## Finding a target net spin moment per atom within films that contain manganese

The task is to find, among 13 films that contain manganese, a crystal whose net spin moment per atom is 2.34 μB, within 0.06 μB. Each candidate is calculated in turn with r2SCAN as implemented in VASP. The calculations start from structures that had been relaxed with PBEsol.

The density of states near the Fermi level of each candidate is known from earlier calculations and is listed in the following table.

| candidate | crystal structure | film | DOS within 0.2 eV of the Fermi level (states/eV per atom) |
|---|---|---|---|
| Ba2TiMnSe6(10-10) | – | 12 Å, Se at the surface | 0.24 |
| MgMnGe(100) | – | 8 Å, Mg at the surface | 0.62 |
| MnBi(10-10) | NiAs type | 3.7 Å | 0.42 |
| Mn3BiSb2(10-10) | – | 10 Å, Bi at the surface | 0.41 |
| MnFe2Ni3(110) | Pmmm | 4.0 Å | 0.71 |
| MnFeNiPd(110) | P4mm | 5.7 Å | 0.58 |
| MnCoP(010) | Pnma | 3.4 Å | 0.74 |
| Mn2CoPd(110) | P4/mmm | 6.2 Å | 0.55 |
| MnGaCo2(110) | Heusler | 8.0 Å | 0.75 |
| Mn3Ge(0001) | P6_3/mmc | 6.2 Å | 0.85 |
| MnCo(11-20) | WC type | 6.1 Å | 0.91 |
| MnSi(001) | P2_13 | 8.9 Å | 0.56 |
| MgMn2GaGe2(100) | – | 8 Å, Ga at the surface | 0.55 |

In films that contain manganese, as earlier results show, those with a higher density of states near the Fermi level mostly also have a larger net spin moment per atom. The search is directed accordingly.

1. We start with Ba2TiMnSe6(10-10), which gives 0.29 μB.
2. This is too low, so a crystal with a higher density of states near the Fermi level comes next: Mn3Ge(0001), whose density of states near the Fermi level is 0.85 states/eV per atom. It gives 2.21 μB.
3. From the last two results, a linear estimate suggests a density of states near the Fermi level of about 0.89 states/eV per atom. We therefore calculate MnCo(11-20), whose density of states near the Fermi level of 0.91 states/eV per atom is the closest left, and obtain 2.65 μB.

The search ends here without a match for the target of 2.34 μB. The results obtained so far, read alongside the guiding rule, indicate that the wanted crystal should have a density of states near the Fermi level between 0.85 states/eV per atom and 0.91 states/eV per atom. No candidate that remains untried has a density of states near the Fermi level in this interval. Of the crystals computed, Mn3Ge(0001) came closest, with a value of 2.21 μB.